# Which of the crystals of three elements has the effective hole mass we are after

To find which of 12 crystals of three elements reaches an effective hole mass of 0.245 mₑ (within 0.050 mₑ), I calculated candidates one after the other using PBE+D3 in CP2K. The crystal structures were relaxed with PBEsol before these calculations.

For each candidate, the band gap is known from previous calculations:

| candidate | structure | band gap (eV) |
|---|---|---|
| Al5In2P7 | I-4m2 | 1.49 |
| SrCa3O4 | C2/m | 3.49 |
| Al5GaN6 | P31m | 3.78 |
| Mg5Zn2O7 | C2/m | 2.66 |
| Zn3CdO4 | Cm | 0.36 |
| Al5As4P | R3m | 1.47 |
| Al5As2P3 | I-4m2 | 1.47 |
| Si2Se3S | C2 | 2.30 |
| KLiS2 | P3m1 | 1.38 |
| Si2P2O | Cmc2_1 | 1.38 |
| SiCO4 | C222_1 | 6.50 |
| SnTeO4 | Cmmm | 0.64 |

The guide here was a trend from earlier results for crystals of three elements, in which a larger band gap mostly comes with a larger effective hole mass.

The first candidate was Al5As2P3, and its effective hole mass came out as 0.326 mₑ.

With the result too high, KLiS2 came next because of its smaller band gap (1.38 eV). It gave 1.161 mₑ.

For KLiS2 the result went the opposite way from what the band gap suggested, so the band gap is not the only factor. To bring the value down, I chose Zn3CdO4, with a smaller band gap of 0.36 eV, and it gave 0.263 mₑ.

That matches the target of 0.245 mₑ, so the search among the crystals ended here after three runs.